# YAg (CsCl type): setting the density of states near the Fermi level by share of Ag replaced by Zn

Calculations with r2SCAN, run in GPAW 26.7.0, are used to find the share of Ag replaced by Zn at which YAg (CsCl type) has a density of states near the Fermi level of 0.790 states/eV per atom to within 0.005 states/eV per atom. The choice of setting is confined to 0, 33.3, 66.7 and 100 %.

First run: 0.770 states/eV per atom at 66.7 %. The value is too low. With only one run the direction is unknown, so a second run follows at 100 %, giving 0.788 states/eV per atom. That is close enough to 0.790 states/eV per atom, and the search finishes here.